I looked for the share of Tl replaced by In at which TlS (I4/mcm) has a mean nearest-neighbour distance of 2.700 Å, allowing 0.004 Å either way, and used r2SCAN in the unnamed plane-wave code for every run. The settings are limited to 0, 25, 50, 75 and 100 %, so any run has to use one of them.

I began with a run at 75 % and got 2.713 Å. The result lies above the target, but one run says nothing about the direction, so I added a run at 25 %. That gave 2.774 Å.

The last step went the wrong way, so I tried 100 %, on the other side. It gave 2.697 Å. Since this lies within the tolerance, no further runs were needed. The search took three runs in total.